### Which of the crystals that contain niobium has the wanted maximum atomic spin moment

Using AM05 in SIESTA, we calculate the maximum atomic spin moment of 10 crystals that contain niobium one by one until we find a maximum atomic spin moment of 2.687 μB within 0.100 μB. Keep in mind that the geometries come from a PBEsol relaxation carried out beforehand. From earlier calculations we have the following values of density of states near the Fermi level for the candidates.

| candidate | DOS within 0.2 eV of the Fermi level (states/eV per atom) |
|---|---|
| TiNbCo6 (P-6m2) | 1.265 |
| NbCrO4 (I-4m2) | 0.136 |
| Nb2CoCu (P4/mmm) | 0.917 |
| NbMnSn2 (P2_1) | 0.707 |
| NbMnO4 (I-4m2) | 0.222 |
| NbCo4W (F-43m) | 1.703 |
| ZrNbVN3 (Imm2) | 0.553 |
| TiNbO4 (I-4m2) | 0.598 |
| NbMnSi2 (P2_1) | 0.705 |
| TiNbCo4 (F-43m) | 1.512 |

What we know from crystals that contain niobium is that a higher density of states near the Fermi level tends to come with a smaller maximum atomic spin moment. The choice of candidates follows from this.

The first calculation, for TiNbCo4, gives 0.006 μB. As the value falls short of the target, the next candidate is chosen with a lower density of states near the Fermi level. This is TiNbO4 (0.598 states/eV per atom), which yields 0.373 μB. With the value too low, the next choice is NbCrO4, which has a lower density of states near the Fermi level of 0.136 states/eV per atom and gives 2.677 μB. So this is the crystal we were looking for.